Finding the strain along [0001] under uniaxial stress that gives MnSnSe3 (R3) a wanted maximum atomic spin moment

At which strain along [0001] under uniaxial stress does the maximum atomic spin moment of MnSnSe3 (R3) reach 3.850 μB, within 0.005 μB? This is answered with PBE calculations in GPAW 26.7.0. The calculations are limited to -2, -1, 0, +1 and +2 %, and no other settings are possible.

Run 1 is at 0 %. It gives 3.898 μB. The value is above the target. With a single point the direction is not yet known, so we try -1 % next and get 3.875 μB. A linear estimate through the two latest runs points to about -2.1 %. Taking the nearest setting, -2 %, we obtain 3.851 μB. The result falls within the tolerance. No further runs are needed.